### Setting share of Ta replaced by Au to reach a chosen density in Ta (bcc)

For Ta (bcc), the question is which share of Ta replaced by Au yields a density of 17.7 g/cm³, within 0.1 g/cm³. The answer is sought through PBEsol calculations performed with Quantum ESPRESSO. Only the settings 0, 25, 50, 75 and 100 % are accessible to the calculations.

At 100 %, the initial calculation yields 19.2 g/cm³. An extreme setting was used for the first run, and the resulting value exceeded the target. The remaining settings all lie on one side of it. Of these, 50 % came next and gave 18.1 g/cm³.

On a linear estimate from the last two runs, about 32 % is required. The run at 25 %, closest to this, gives 17.7 g/cm³. This meets the target within the tolerance. The search concludes after three runs.